Take Sr2Ti2Sb2OF2 (I4/mmm). We change its biaxial strain in the (001) plane until the density is 5.16 g/cm³, within 0.01 g/cm³. The calculations are optB88-vdW, done in CP2K. Nothing between the listed points is computed. The available settings are -1, 0, +1 and +2 %.

The search begins at 0 %, which gives 5.25 g/cm³. The value came out too high. What we know is that stretching a crystal usually lowers its density. So +2 % is the sensible next step. It gives 5.16 g/cm³. This meets the target 5.16 g/cm³ within the tolerance. No more runs are needed.